The question is which strain along [11-20] under uniaxial stress gives Sb2TeSe2 (R-3m) a uniaxial stress of 1.076 GPa, to within 0.100 GPa. I answered it with rVV10 calculations in the unnamed plane-wave code. Runs are only available at -2, -1, +1 and +2 %.

Starting at +1 %: 0.524 GPa. More stretching needs more tensile stress. With the current value too low, that points to +2 %, and the run there gives 1.026 GPa. That meets the target of 1.076 GPa within the tolerance, so no further runs are needed.